Among 12 films with (101) faces, we look for one with a work function of 4.02 eV within 0.08 eV. The work function is calculated for one candidate at a time with LDA in VASP 6.6.1. The table below gives the mean nearest-neighbour distance of each candidate. All values come from earlier calculations.

\begin{tabular}{lrrr}
\hline
candidate & crystal structure & film & mean nearest-neighbour distance (Å) \\
\hline
Hf2Si(101) & I4/mcm & 8.0 Å & 2.67 \\
Hf10Al2Si3(101) & – & 10 Å, Al at the surface & 2.69 \\
Hf10Ga2Si3(101) & – & 10 Å, Ga at the surface & 2.68 \\
Ta2Ni(101) & I4/mcm & 5.6 Å & 2.49 \\
Fe2B(101) & I4/mcm & 6.3 Å & 2.04 \\
Hf10Si3Ge2(101) & – & 10 Å, Ge at the surface & 2.68 \\
Ni2CuRu(101) & – & 8 Å, Ru at the surface & 2.43 \\
CuO(101) & P4\_2/mmc & 7.5 Å & 1.84 \\
AlNi2Cu(101) & – & 8 Å, Al at the surface & 2.43 \\
Mg2Ni(101) & I4/mcm & 9.9 Å & 2.49 \\
NiCu(101) & P4/mmm & 8.0 Å & 2.41 \\
Ni2CuAg(101) & – & 8 Å, Ag at the surface & 2.42 \\
\hline
\end{tabular}

Among films with (101) faces, a larger mean nearest-neighbour distance mostly goes with a smaller work function. This is known from earlier results. We use it to choose the next candidate. For Ni2CuAg(101), the first candidate, the work function is 5.05 eV. Since the value is too high, Hf10Al2Si3(101) is taken next for its larger mean nearest-neighbour distance of 2.69 Å. The result is 3.97 eV. This crystal is the one that was sought. Its value matches the target of 4.02 eV within the tolerance.